## Determination of the pressure that sets the lattice parameter a of CoB (Pnma)

For CoB (Pnma), the pressure is varied until the lattice parameter a equals 5.0868 Å within 0.0030 Å. Each run uses PET-MAD-S 1.6 in UPET. The settings at which a run can be performed are 0, 2.5, 5 and 10 GPa, and no intermediate values are available.

The search starts at 0 GPa, which gives 5.1543 Å. With the result too high, the search turns to the side indicated by physics: pressure usually shortens the lattice parameters. Accordingly, 5 GPa is run next and returns 5.1197 Å.

Fitting a straight line to the last two results puts the target near 9.8 GPa. The run is made at 10 GPa, the nearest available setting, and gives 5.0885 Å. The result matches 5.0868 Å within the tolerance. The search ends here.